We determine the biaxial strain in the (0001) plane for which the density of La2O3 (P-3m1) equals 6.474 g/cm³ within 0.010 g/cm³, and we do so by running PET-OMat-S calculations in UPET. Only the settings -2.4, -1.2, 0, +1.2 and +2.4 % are open to us for calculations.

We begin with a run at 0 %, which gives 6.522 g/cm³.

So far the result is too high. We know that stretching a crystal usually lowers its density. This points to +2.4 %, which yields 6.415 g/cm³.

Drawing a straight line through the last two results, we place the target at about +1.1 %. At +1.2 %, the nearest setting we can use, the result is 6.467 g/cm³.

This lies within the tolerance of the target, so the search ends after three runs.

To keep track of the steps, the table below sets out every run in the order in which it happens.

```
strain (%)  density (g/cm³)
0                     6.522
2.4                   6.415
1.2                   6.467
```